The question is which biaxial strain in the (001) plane gives NaCrN2 (I-42d) a density of 3.123 g/cm³, within a tolerance of 0.004 g/cm³. Each step is a calculation with PBE, carried out in VASP. Runs are available at -1.6, -0.8, 0, +0.8 and +1.6 % and at no other settings.

Starting at +0.8 %, the calculation returns 3.141 g/cm³.

So far the result is too high. Physics offers a guide here: stretching a crystal usually lowers its density. Following that hint, the next run uses +1.6 % and yields 3.121 g/cm³.

This result is close enough to the target of 3.123 g/cm³, and the search stops.